# Matching a wanted transverse speed of sound within crystals of four elements

Which of 10 crystals of four elements has a transverse speed of sound of 4.102 km/s, within 0.090 km/s? The transverse speed of sound is calculated with PBEsol in the unnamed code, one candidate at a time.

The table below gives the volume per atom of every candidate. These values come from earlier calculations.

| candidate | structure | volume per atom (Å³) |
|---|---|---|
| Nb2WCN2 | Amm2 | 10.557 |
| AmRbO2F2 | R-3m | 17.035 |
| In2BAsP2 | Cm | 20.641 |
| Ti2SnPbO6 | I4mm | 13.005 |
| Cu2ZnSnS4 | I-42m | 19.404 |
| Nb2VCN2 | Amm2 | 10.101 |
| GaIn2AsP2 | Cm | 24.360 |
| Mg2ZnCdO4 | P3m1 | 12.860 |
| TiTaW2Si4 | Pmm2 | 14.827 |
| TiAlCoRu | F-43m | 12.791 |

In earlier results for crystals of four elements, the volume per atom and the transverse speed of sound mostly move in opposite directions. A larger volume per atom thus points to a lower transverse speed of sound. This guides the choice.

The search begins with Nb2VCN2, which gives a transverse speed of sound of 5.102 km/s. Since the result is too high, TiTaW2Si4 comes next. Its volume per atom of 14.827 Å³ is larger. The calculation gives 3.019 km/s. A straight line through the last two results puts the target at a volume per atom of about 12.370 Å³. Of the crystals left, TiAlCoRu comes nearest, with 12.791 Å³. It gives 4.060 km/s. TiAlCoRu gives 4.060 km/s, which meets the target of 4.102 km/s.